**The band gap of crystals that contain aluminium compared with a target value**

Which of 11 crystals that contain aluminium has a band gap of 1.21 eV, within 0.06 eV? The band gap is calculated for one candidate at a time, with LDA in GPAW 26.7.0 with local orbitals. The crystal structures had been relaxed with r2SCAN before these calculations.

Known values of the mean atomic mass for the candidates are given in the following table.

```
candidate	mean atomic mass (u)
Sc3Al2InN6 (Amm2)	32.3
AlHgSbS (R3m)	95.3
Al2Se2S (Cm)	48.8
GaAlN2 (I-42d)	31.2
Al2Pd (antifluorite)	53.5
CaAlSbS (R3m)	55.2
AlCuSeS (P-4)	50.4
Sc3Al2GaN6 (Amm2)	28.5
Zn2AlAgSe4 (I-42m)	72.7
Al2TeS (P4/mmm)	53.4
AlGa3SbAs3 (Pmm2)	72.8
```

Earlier results for crystals that contain aluminium show that those with a higher mean atomic mass mostly have a smaller band gap. This was used to guide the choice of candidates.

The calculation for the first candidate, Sc3Al2InN6, yields 1.40 eV.

With the result too high, Al2Se2S is taken next, as its mean atomic mass of 48.8 u is higher. It gives 1.24 eV.

The target of 1.21 eV is matched within the tolerance by this crystal, and the search was closed after two runs.